We search 8 crystals that contain indium for a formation energy of −0.861 eV/atom, allowing 0.030 eV/atom either way. One candidate at a time, the formation energy is calculated with PBEsol in VASP.

Here is the mean atomic mass of each candidate, known before the search begins.

```
candidate      structure  mean atomic mass (u)
Ba3In2O5F2        I4/mmm                 63.30
AlIn4Sb5           I-4m2                109.51
Ga3InHg2Se8           C2                 96.92
InB5N6              P31m                 21.08
CuInS2              R-3m                 60.62
InAg7O4             R-3m                 77.83
Zn2In3CdPt2         I4mm                122.22
Ga2In4SbAs2P3         Cm                 80.27
```

Earlier results for crystals that contain indium show that those with a higher mean atomic mass mostly have a higher formation energy as well. We use this to guide the choice among the candidates.

First up is Ga3InHg2Se8. Its formation energy is −0.468 eV/atom. The value lies above the target, so we turn to Ga2In4SbAs2P3, whose mean atomic mass of 80.27 u is lower. It comes out at −0.185 eV/atom. Ga2In4SbAs2P3 did not behave as the rule of thumb suggested: its result moved away from the target. So the mean atomic mass is not the whole story, and we keep searching. We are too high, which points to a crystal with a lower mean atomic mass. With 60.62 u, CuInS2 fits, and it gives −0.365 eV/atom. The result is above the target. We therefore move to a lower mean atomic mass and try InB5N6 (21.08 u), which gives −0.863 eV/atom. This is the crystal that meets the target, found after four runs.